I want to know at what strain along [110] under uniaxial stress the density of ScN (rock salt) comes to 4.23 g/cm³, within 0.01 g/cm³, and I determine this from SCAN calculations run in VASP. For this check, calculations are possible at -2.4, -1.2, 0, +1.2 and +2.4 % only, and I cannot add intermediate settings.

My first setting was 0 %, which gives 4.32 g/cm³. Status: the value is too high. From physics, stretching a crystal usually lowers its density. I therefore ran +1.2 % next, which returned 4.27 g/cm³. From the last two runs, a linear estimate points to about +2.2 %, so I chose +2.4 % as the nearest available setting. It gives 4.24 g/cm³. That is within tolerance, so I stopped there.